Here we look for the biaxial strain in the (001) plane at which the volume per atom of HfTiPb2O6 (I4/m) equals 13.181 Å³, within 0.020 Å³, based on PBE calculations in VASP 6.6.1. Runs are available only at the following settings: -2.25, -1.5, -0.75 and 0 %.

The first run, at 0 %, gives 13.299 Å³. So far the result is too high. It is known that stretching a crystal usually gives it more volume, which points the search toward -0.75 %. That run gives 13.180 Å³. That is within the tolerance, so the search ends here. To hit 13.181 Å³ exactly, interpolation between the runs gives a setting of about -0.744 %.